## Screening of crystals that contain vanadium for a prescribed elastic constant C12

Among 9 crystals that contain vanadium, one with an elastic constant C12 of 307.29 GPa within 9.00 GPa is searched for. Each candidate is calculated in turn with SevenNet-0 using SevenNet 0.13.0. Earlier calculations give the following values of formation energy for the candidates.

```json
[
  {"candidate": "ZrVN2 (P4/mmm)", "formation energy (eV/atom)": -1.24},
  {"candidate": "VMnZnAl9 (P-6m2)", "formation energy (eV/atom)": -0.14},
  {"candidate": "Nb2VCN2 (P-3m1)", "formation energy (eV/atom)": -0.80},
  {"candidate": "VMo7N8 (P3m1)", "formation energy (eV/atom)": -0.56},
  {"candidate": "VMnAlCo (F-43m)", "formation energy (eV/atom)": -0.39},
  {"candidate": "VW7N8 (P3m1)", "formation energy (eV/atom)": -0.38},
  {"candidate": "V3CdN (Pm-3m)", "formation energy (eV/atom)": -0.45},
  {"candidate": "VMnBi2 (P-3m1)", "formation energy (eV/atom)": 0.28},
  {"candidate": "ErVC2 (R-3m)", "formation energy (eV/atom)": -0.40}
]
```

In choosing among the candidates, use is made of the observation that, for crystals that contain vanadium, a higher formation energy mostly goes with a lower elastic constant C12.

The search starts with Nb2VCN2, for which 245.74 GPa is obtained. Since the value is too low, ZrVN2 is calculated next for its lower formation energy of -1.24 eV/atom. The result is 311.34 GPa. This matches 307.29 GPa within the tolerance, so the search is concluded with this crystal.